The search determines the strain along [111] under uniaxial stress at which the mean nearest-neighbour distance of CdS (zinc blende) reaches 2.511 Å to within 0.001 Å, using Stillinger-Weber calculations in LAMMPS 22 Jul 2025. Values exist only at -1, 0, +1 and +2 %, with no intermediate settings.

The search starts at 0 %, with 2.527 Å.
It is known that stretching a crystal usually moves its atoms apart. As the value obtained so far is too high, -1 % is chosen next and yields 2.511 Å.
As this lies within the tolerance, no further runs are needed. The search took two runs.